The question here is at which thickness of a film with (0001) faces the electron affinity of MgSnO3 (R-3) reaches 2.19 eV, within 0.03 eV, and calculations with PBE in CP2K are used to answer it. The geometries on which these values rest were obtained earlier by relaxation with LDA. It should be kept in mind that the available settings are restricted to 4.6, 9.3, 13.9 and 18.6 Å, and no calculation can be performed between or beyond them.

The search opens with a run at 9.3 Å, which gives 2.70 eV. As the result is too high and one run is not enough to tell the direction, we try 13.9 Å next, which gives 2.78 eV.

This moved away from the target, so we turn to the other side and try 4.6 Å, which gives 2.20 eV. With this value inside the tolerance, the search comes to an end.